## Searching crystals of space group Immm for a chosen longitudinal speed of sound

Which of 11 crystals of space group Immm has a longitudinal speed of sound of 6.292 km/s, within 0.100 km/s? We calculated the longitudinal speed of sound one candidate at a time with HSE06 in the unnamed code. Below, each candidate is shown with its known mean atomic mass.

```
candidate  mean atomic mass (u)
Mg3Te2Se                   67.8
Ni2Mo                      71.1
NbMo3                      95.2
Nb2NiSi2                   60.1
Y2TaAs3O                   85.6
Ti2VC3                     30.5
HfTi2C3                    51.7
La2TaN3O                   73.8
Y2TaP3O                    66.8
Nb2CuSi2                   61.1
Hf3TiO8                    59.3
```

In earlier results for crystals of space group Immm, the longitudinal speed of sound was mostly lower where the mean atomic mass was higher. The search uses this as a guide.

1. A first calculation for HfTi2C3 yields a longitudinal speed of sound of 8.143 km/s.
2. This is too high, so we turned to a crystal with a higher mean atomic mass: Ni2Mo, whose mean atomic mass is 71.1 u, gives 6.387 km/s.

That is close enough to the target, 6.292 km/s, and the search ends with this crystal after two runs.